This search looks for the biaxial strain in the (0001) plane that brings the density of InCu3O2 (R-3m) to 6.12 g/cm³ within 0.01 g/cm³, using the chgnet package with CHGNet 0.3.0. You can choose from 0, +1.2, +2.4 and +3.6 %. Other settings cannot be run.

To begin, we calculate at 0 %. The result is 6.31 g/cm³.
So far the value is too high, and stretching a crystal usually lowers its density. That points to +1.2 % as the next setting, and it gives 6.24 g/cm³.
Going by a straight line through the two latest results, the target should be at roughly +3.3 %. So we take +3.6 %, the nearest available, and obtain 6.12 g/cm³.
The result falls within the tolerance, which completes the search.

The runs described above are collected below in the order they were made.

| strain (%) | density (g/cm³) |
|---|---|
| 0 | 6.31 |
| 1.2 | 6.24 |
| 3.6 | 6.12 |